### Finding the pressure that gives Ti2SiSnO8 (Pmmm) a set volume per atom

The volume per atom of Ti2SiSnO8 (Pmmm) depends on the pressure. We look for the setting that gives 10.0 Å³, within 0.1 Å³. Each run uses SevenNet-0 in SevenNet. The runs exist for 0, 4, 8 and 16 GPa, and for no other settings.

The search starts at 0 GPa, with a result of 10.6 Å³. Here pressure lowers the volume per atom. Our result is too high, so 8 GPa is the sensible next step. It yields 10.3 Å³.

Fit a straight line to the last two points. It predicts the target at about 16.0 GPa. At 16 GPa, the nearest setting, we obtain 10.0 Å³. This meets the target of 10.0 Å³. The search ends.

Here are all the runs in order.

```
pressure (GPa)  volume per atom (Å³)
0                               10.6
8                               10.3
16                              10.0
```